One candidate at a time, the volume per atom is calculated with WC in SIESTA 5.4.2 until one of 12 crystals of three elements gives 24.6 Å³ within 0.6 Å³.

Known in advance for all candidates: the mean atomic mass.

| candidate | structure | mean atomic mass (u) |
|---|---|---|
| Pb2TeS | P4/mmm | 144 |
| TaVC2 | R-3m | 64 |
| SrCaF4 | P4/mmm | 34 |
| Cd2PbS3 | Cmmm | 88 |
| LaGa3Cu | I4mm | 82 |
| BaHg2As2 | I4/mmm | 138 |
| AlInTe3 | R-3 | 105 |
| Li5In3O4 | C2/m | 37 |
| GeSnSe4 | I-4 | 85 |
| GaAl3As4 | P-43m | 56 |
| Cu3PdAs2 | P-4m2 | 74 |
| RbBiO2 | R-3m | 82 |

For crystals of three elements, mean atomic mass and volume per atom have mostly risen together in earlier results: a higher mean atomic mass, a larger volume per atom. Candidates are picked accordingly.

1. For TaVC2, calculated first, the result is 10.0 Å³.
2. Since the value is below the target, BaHg2As2 follows, with its higher mean atomic mass of 138 u. It gives 25.0 Å³.

That matches the target within tolerance. The search ends with this crystal.